Suppose we want the density of ZnS (zinc blende) to be 4.15 g/cm³, give or take 0.02 g/cm³. What pressure is needed? Calculations with PBE, using Quantum ESPRESSO 7.5, will tell us. Runs are possible at 0, 1.5, 3 and 6 GPa, and at no other settings in between or beyond these.

At 1.5 GPa, the first run comes out at 4.08 g/cm³. With the value currently too low, we can use the fact that pressure raises the density. This points us to 3 GPa, which gives 4.16 g/cm³. That is close enough to the target of 4.15 g/cm³, and we can stop.